Among 11 crystals that contain palladium, the task is to find one with a formation energy of -0.149 eV/atom, within 0.020 eV/atom. The formation energy is calculated with PBE+D3(BJ) in GPAW 26.7.0, one candidate at a time.

Each candidate's mean atomic mass is already available and is shown in the table below.

\begin{tabular}{lr}
\hline
candidate & mean atomic mass (u) \\
\hline
HfPd2Te4Se2 (P3m1) & 117.74 \\
TiPdMoSe6 (Cm) & 80.45 \\
PdS2 (Pbca) & 56.85 \\
TiPdMoS6 (Cm) & 49.18 \\
Pd3P2S8 (P-3m1) & 49.05 \\
PdPt3Te4 (Cm) & 150.26 \\
PdTe2 (CdI2 type) & 120.54 \\
PdS2 (CdI2 type) & 56.85 \\
Nb2PdS6 (C2/m) & 53.84 \\
PdPb2 (I4/mmm) & 173.61 \\
Ta2PdTeSeS4 (Cm) & 89.24 \\
\hline
\end{tabular}

Among crystals that contain palladium, a higher mean atomic mass has mostly gone together with a higher formation energy in earlier results, and the search uses this to choose the next candidate.

1. The search begins with Pd3P2S8. Its formation energy is -0.365 eV/atom.
2. That is too low. A candidate with a higher mean atomic mass is needed, so Ta2PdTeSeS4 (89.24 u) comes next and gives -0.805 eV/atom.
3. For Ta2PdTeSeS4, the value moved away from the target rather than toward it. The mean atomic mass is therefore not all that counts, and the search goes on. Since the value is too low, the next choice is PdPt3Te4, with a higher mean atomic mass of 150.26 u. The result is -0.305 eV/atom.
4. A linear estimate from the last two results places the target near a mean atomic mass of 169.30 u. The closest remaining candidate is PdPb2 (173.61 u), which gives -0.152 eV/atom.

With this result, the search for a crystal near -0.149 eV/atom is complete.